To find which of 16 crystals of space group I-4 that contain sulfur reaches an elastic constant C12 of 21.36 GPa within 3.00 GPa, candidates are calculated in turn with PBEsol in the unnamed code. Previous calculations supply the volume per atom of all candidates, as shown in the table below.

```
candidate   volume per atom (Å³)
CdCuAgSiS4                  20.0
BeAg2SnS4                   20.6
NaCdAgSiS4                  22.6
ZnCuAgGeS4                  19.5
Ga2CdS4                     22.2
InAg2BS4                    19.6
AlGaS5                      20.1
AlAgSiS4                    21.4
GaAg2BS4                    18.3
ScNbS4                      26.9
ZnCuAgSiS4                  18.8
TiZnCuAgS4                  19.6
AlAg2BS4                    18.1
NbInS4                      26.3
GaAuSnS4                    22.9
Cd4HgS5                     24.8
```

The search is guided by a trend seen in earlier results for crystals of space group I-4 that contain sulfur, where a larger volume per atom mostly comes with a lower elastic constant C12. The first calculation, for AlAg2BS4, yields an elastic constant C12 of 76.61 GPa. As the result exceeds the target, we turn to a crystal with a larger volume per atom, namely GaAuSnS4 (22.9 Å³), which yields 22.76 GPa. This crystal meets the requirement, and the search is complete after two runs.